This section records a search for the biaxial strain in the (110) plane at which the volume per atom of Zr3TiO8 (I-42m) equals 11.406 Å³ to within 0.020 Å³. All runs used SevenNet-l3i5 in SevenNet 0.13.0. The answer has to come from runs at -2, -1, 0, +1 and +2 %, as I cannot run at any other setting.

A first calculation at +2 % gives 11.621 Å³.

So far the value is too high. Since stretching a crystal usually gives it more volume, I moved to +1 %, which gives 11.538 Å³.

The linear estimate from the last two runs is about −0.6 %. I used −1 %, the nearest setting available, and it gives 11.412 Å³.

With this result the search is finished, after three runs in total.

All runs are collected in the following table in the order in which they were carried out.

```
strain (%)  volume per atom (Å³)
2                         11.621
1                         11.538
−1                        11.412
```